# Screening crystals of space group P4/mmm by bulk modulus

Among 8 crystals of space group P4/mmm, one with a bulk modulus of 114.3 GPa, within 4.0 GPa, is wanted. The calculations are done with PET-OMat-S in UPET, candidate by candidate. From earlier calculations, the candidates have the following values of mean nearest-neighbour distance.

| candidate | mean nearest-neighbour distance (Å) |
|---|---|
| NbAlCu2 | 2.5921 |
| Ba2TaAlO6 | 2.1537 |
| Sn2TeS | 3.0786 |
| CaYFe2O5 | 2.1091 |
| Zn3PtTeSe3 | 2.7185 |
| Pb4TeSe2S | 3.0472 |
| Mn2PdIr | 2.6619 |
| Mn5Ni2Pt3 | 2.6194 |

In earlier results for crystals of space group P4/mmm, the mean nearest-neighbour distance and the bulk modulus mostly move in opposite directions, so a larger mean nearest-neighbour distance points to a lower bulk modulus. This guides the choice. The search starts with Ba2TaAlO6, which gives 152.7 GPa. The value lies above the target. We therefore choose a crystal with a larger mean nearest-neighbour distance, namely NbAlCu2 (2.5921 Å), which gives 147.0 GPa. Too high. The next choice is Zn3PtTeSe3, with a larger mean nearest-neighbour distance of 2.7185 Å, and it yields 74.9 GPa. Drawing a straight line through the previous two points, the target should be near a mean nearest-neighbour distance of 2.6494 Å. The nearest remaining candidate is Mn2PdIr, at 2.6619 Å, which gives 137.9 GPa. The search ends without finding the crystal. As the rule guiding the search and the results so far suggest, its mean nearest-neighbour distance should be between 2.6619 Å and 2.7185 Å. No candidate that has not yet been tried lies in this interval. Of the crystals computed, Mn2PdIr gave the closest value, 137.9 GPa.